Here's a search through 10 crystals of space group R-3m that contain nitrogen for a band gap of 1.902 eV (tolerance 0.060 eV). Each band gap is an SCAN calculation in GPAW, done one candidate at a time. The atomic positions and cells were relaxed with PBE first, and the calculations here were run on those structures.

For each candidate, the mean atomic mass is already available:

```
candidate,mean atomic mass (u)
ScGaN2,35.67
GaInN2,53.14
InAlN2,42.45
ZnGeN2,41.51
YInN2,57.94
ZnSiN2,30.37
InBiN2,87.95
ZnSnN2,53.03
ScInN2,46.95
ScAlN2,24.99
```

What helps here is that, in earlier results for crystals of space group R-3m that contain nitrogen, a higher mean atomic mass has mostly come with a smaller band gap. So the mean atomic mass can guide which one to check. The first calculation is for ZnSiN2. It gives 2.631 eV. Too high. Moving to a higher mean atomic mass, the next candidate is ScInN2 (46.95 u), which gives 2.316 eV. Since the result is above the target, I picked a crystal with a higher mean atomic mass, YInN2 with 57.94 u, and got 1.864 eV. This one meets the target of 1.902 eV, so the search ends here after three runs.